**Finding the strain along [0001] under uniaxial stress that gives Hf3Zn2Au (P-3m1) the wanted volume per atom**

We want the strain along [0001] under uniaxial stress at which Hf3Zn2Au (P-3m1) has a volume per atom of 17.951 Å³, give or take 0.008 Å³. I used PBEsol in Quantum ESPRESSO to find it. At the moment the only settings I can compute are 0, +1, +2 and +3 %.

The first run, at +1 %, gives 18.019 Å³. Right now the value is too high. Since stretching a crystal usually gives it more volume, I moved to 0 %. The value there is 17.948 Å³. That is within the tolerance, so the search stops here.